Calculations with MACE-MPA-0 in MACE 0.3.16 determine the share of Ba replaced by Sr at which Ba3Zr2SnO9 (Cmmm) has a density of 5.97 g/cm³, to within 0.04 g/cm³. Runs are available only at 0, 33.3, 66.7 and 100 %.

The first run, at 0 %, gives 6.26 g/cm³. Run one sat at the edge of the available settings and came out too high. With one side left to search, 66.7 % is next. Result: 5.71 g/cm³.

By a linear estimate the target lies at about 35 %. The next run is at the nearest available setting, 33.3 %: 5.99 g/cm³. The run at 33.3 % meets the target of 5.97 g/cm³ with 5.99 g/cm³, after three runs.